**Finding a specified degree of spin polarisation near the Fermi level among crystals that contain platinum**

Aim of this experiment: find, among 10 crystals that contain platinum, one with a degree of spin polarisation near the Fermi level of 63.1 % (tolerance 2.0 %). Method: LDA in SIESTA, one candidate after the other. The table below lists the mean nearest-neighbour distance of each candidate, known from earlier calculations.

```
candidate             mean nearest-neighbour distance (Å)
Co4NiCu2Pt (P2/m)                                  2.4445
FePt3 (Cu3Au type)                                 2.7058
Fe2PdPt (Pmmm)                                     2.6227
VPt2Te2Se4 (C2/m)                                  2.5423
NiPt3 (Cu3Au type)                                 2.6838
VPt2S6 (C2/m)                                      2.3591
VPt2Se6 (C2/m)                                     2.4967
VPtSi (half-Heusler)                               2.4811
Fe4Co3Pt (Im-3m)                                   2.4581
VPt2Te6 (C2/m)                                     2.6836
```

Earlier results for crystals that contain platinum show that those with a larger mean nearest-neighbour distance mostly have a lower degree of spin polarisation near the Fermi level. This guides the choice of the next candidate.

1. The first calculation, for VPtSi, gives 88.7 %.
2. The result is above the target. We therefore choose a candidate with a larger mean nearest-neighbour distance, namely VPt2Te6 (2.6836 Å), and obtain 55.4 %.
3. Linear estimate from the last two points: a mean nearest-neighbour distance of about 2.6368 Å. The closest remaining candidate is Fe2PdPt, at 2.6227 Å, and it yields 43.8 %.
4. Against expectation, the value for Fe2PdPt moved away from the target. We keep in mind that the mean nearest-neighbour distance is only a rough guide and carry on. Since we are below the target, we move to a smaller mean nearest-neighbour distance. VPt2Se6, at 2.4967 Å, gives 72.6 %.
5. A straight line through the two latest points gives a mean nearest-neighbour distance of about 2.5383 Å. The nearest candidate left is VPt2Te2Se4 (2.5423 Å), which gives 62.9 %.

This crystal is therefore the one we were looking for, and the search ends after five runs.